**Finding the biaxial strain in the (0001) plane that gives ZnS (P6_3mc) a target minimum direct gap**

This search asks which biaxial strain in the (0001) plane gives ZnS (P6_3mc) a minimum direct gap of 3.579 eV, within 0.006 eV. The calculations are done with HSE06@PBE in GPAW 26.7.0. The crystal structures were relaxed beforehand with LDA. Runs can be done at 0, +0.5, +1 and +1.5 %, but not at any setting in between or beyond.

Our starting point is +1.5 %, which gives 3.457 eV. The first run used the setting at one end of the range, and its value came out too low. That leaves only settings on one side, so the next run uses +0.5 %. It gives 3.583 eV. This result is close enough, so no further runs are needed. Between the runs, an interpolated estimate for exactly 3.579 eV is about +0.532 %.